The aim is to find the biaxial strain in the (0001) plane at which the minimum direct gap of WS2 (P6_3/mmc) reaches 2.006 eV, within 0.020 eV. This is determined from LDA calculations in ABINIT. Only the following settings can be computed: -0.75, 0, +0.75 and +1.5 %.

The search begins at 0 %, which gives 1.883 eV. The value is too low. A single run gives no direction, so a second run follows at +0.75 %, giving 1.774 eV. The linear estimate from the last two runs is about -0.85 %. The closest setting that can be run is -0.75 %, and it gives 1.995 eV. This run is within the tolerance. No further settings are tried.